To find which of 11 crystals of space group P4/mmm that contain ruthenium reaches an elastic constant C12 of 154 GPa (within 4 GPa), I ran r2SCAN in the unnamed plane-wave code on one candidate after another.

Here is the mean nearest-neighbour distance for each candidate, taken from earlier calculations:

<table>
<tr><th>candidate</th><th>mean nearest-neighbour distance (Å)</th></tr>
<tr><td>Al4Ni3Ru</td><td>2.50</td></tr>
<tr><td>Ti2AlRu</td><td>2.68</td></tr>
<tr><td>Al6Co3PtRu2</td><td>2.51</td></tr>
<tr><td>Ru2SiGe</td><td>2.57</td></tr>
<tr><td>TaRhRu2</td><td>2.73</td></tr>
<tr><td>Ti2TaRu3</td><td>2.67</td></tr>
<tr><td>Nb2CuRu</td><td>2.72</td></tr>
<tr><td>NiAgRu2</td><td>2.59</td></tr>
<tr><td>Al2NiRu</td><td>2.54</td></tr>
<tr><td>NbIrRu2</td><td>2.74</td></tr>
<tr><td>Al6Ni3PtRu2</td><td>2.53</td></tr>
</table>

In earlier results for crystals of space group P4/mmm that contain ruthenium, the ones with a larger mean nearest-neighbour distance mostly had a higher elastic constant C12, which is what I used here. I started with Al6Co3PtRu2, which gives 143 GPa. That is too low. The next candidate has a larger mean nearest-neighbour distance. It is Al6Ni3PtRu2, at 2.53 Å, and it gives 154 GPa. That matches 154 GPa, so this is the crystal I was after, found in two runs.